### Finding the biaxial strain in the (100) plane that gives SrCuO2 (P4/mmm) a wanted density

The task: find the biaxial strain in the (100) plane at which SrCuO2 (P4/mmm) has a density of 6.02 g/cm³, to within 0.02 g/cm³. Each run is a PBEsol calculation in the unnamed code. The choice is limited to -3.6, -2.4, -1.2 and 0 %, the only settings at which runs can be made.

A first run at -3.6 % gives 6.17 g/cm³. The current value is too high. Since stretching a crystal usually lowers its density, we choose -2.4 %, and the result is 6.07 g/cm³. Closer, but not there yet, so the next run goes on to -1.2 %: 5.98 g/cm³. The target 6.02 g/cm³ falls between the results of the neighbouring settings -2.4 % and -1.2 %. Both are outside the tolerance, so no setting succeeds. The nearest is -1.2 % with 5.98 g/cm³, and a line through both results crosses the target at roughly -1.7 %.